This example shows how to search 16 crystals that contain oxygen for a density of 6.70 g/cm³, to within 0.20 g/cm³, by calculating the density of one candidate at a time with r2SCAN in the unnamed plane-wave code.

The following table gives the mean atomic mass of each candidate. These values are already known.

| candidate | structure | mean atomic mass (u) |
|---|---|---|
| KNa2AgO2 | I4mm | 37.5 |
| ZrSO | P4/nmm | 46.4 |
| NbVO4 | I4_1md | 34.6 |
| KScSn2O6 | P4/mmm | 41.7 |
| Zn4SiSnO8 | I-4 | 38.3 |
| Ba2ScTaO6 | P4/mmm | 59.7 |
| Mg2AlInP2O10 | P2_1 | 25.8 |
| Sr2TiNbO6 | P4/mmm | 41.2 |
| AlGaO3 | R3 | 28.9 |
| Hf3TiO8 | P-43m | 59.3 |
| WMoO6 | P4mm | 47.0 |
| ZrHfTi2O8 | Pmmm | 41.1 |
| MgZrO3 | P4mm | 32.7 |
| Ba2TaAlO6 | Fm-3m | 57.9 |
| BaCaTi2O6 | P4/mmm | 36.9 |
| In2Ge2O7 | Fd-3m | 44.3 |

We can use earlier results for crystals that contain oxygen here: those with a higher mean atomic mass mostly have a higher density, so this guides the choice. The first candidate is KNa2AgO2. Its density comes out as 3.43 g/cm³. That is too low, so we pick a crystal with a higher mean atomic mass: Hf3TiO8, whose mean atomic mass is 59.3 u. It gives 9.18 g/cm³. A linear estimate from the last two results suggests a mean atomic mass of about 49.9 u. Among those left, WMoO6 is nearest at 47.0 u. Its result is 5.56 g/cm³. Too low. Following the rule of thumb, we move to a higher mean atomic mass and try Ba2TaAlO6 (57.9 u), which gives 7.58 g/cm³. Here the search finishes, and it has not turned up the crystal we wanted. Based on our results and on the rule used to choose candidates, a mean atomic mass between 47.0 u and 57.9 u would be expected, but none of the candidates still untried has one. Of everything we computed, Ba2TaAlO6's value of 7.58 g/cm³ was the closest.